Finding the thickness of a hydrogen-capped film with (111) faces that gives C (diamond) a chosen ionisation energy

Calculations with AM05 in SIESTA 5.4.2 seek the thickness of a hydrogen-capped film with (111) faces at which the ionisation energy of C (diamond) equals 3.287 eV, within 0.020 eV. The crystal structures had been relaxed with PBEsol before these calculations. Runs can be made at 6.2, 10.3, 14.4 and 18.5 Å only.

A first calculation at 6.2 Å yields 3.702 eV. A result that is too high at an extreme setting leaves settings on one side only. The search therefore continued with 14.4 Å. This run gave 3.349 eV. The value moved toward the target but did not reach it. So 18.5 Å is tried next. It gives 3.296 eV. The result lies within the tolerance. No further runs were needed.

Each run described above is listed below. The rows follow the order of the runs.

```
thickness (Å)  ionisation energy (eV)
6.2                             3.702
14.4                            3.349
18.5                            3.296
```